For Al4CuPt (Cmmm), we search for the pressure that yields a lattice parameter b of 8.2996 Å, allowing a deviation of 0.0100 Å. Each trial is a calculation with PBEsol in VASP. In answering it, we can draw only on calculations at 0, 3, 6, 9 and 12 GPa, the settings at which runs are possible.

The first run, at 0 GPa, gives 8.3813 Å. The result up to this point is too high. It is known that pressure usually shortens the lattice parameters, so the setting has to be shifted accordingly, and with 6 GPa the calculation gives 8.2366 Å. From the last two points, a straight line hits the target at about 3.4 GPa. Running at 3 GPa, as close as the settings allow, yields 8.3049 Å. This meets the target of 8.2996 Å within the tolerance, and so the search is finished.